# Finding the shear strain between [001] and [110] at which HfO2 (P4_2/nmc) reaches a given minimum optical phonon frequency

At which shear strain between [001] and [110] does the minimum optical phonon frequency of HfO2 (P4_2/nmc) come to 83 cm⁻¹, within 1 cm⁻¹? This is found out here by a series of calculations with r2SCAN, carried out in the unnamed plane-wave code. For this question, the settings at which runs can be carried out are 0, +1.8, +3.6 and +5.4 %, and no others.

At 0 %, the first run gives 59 cm⁻¹.

The search was started at an extreme setting, and the result came out too low. Only one direction is left open. With +1.8 %, the next run yields 63 cm⁻¹.

Since the last step was in the right direction but too short, the next run is made at +3.6 %, further along. It gives 71 cm⁻¹.

The next setting is found with a straight line through the last two runs, which meets the target at about +6.3 %. At +5.4 %, the nearest setting available, a value of 83 cm⁻¹ is obtained.

The required accuracy has been reached, and the search is finished with four runs.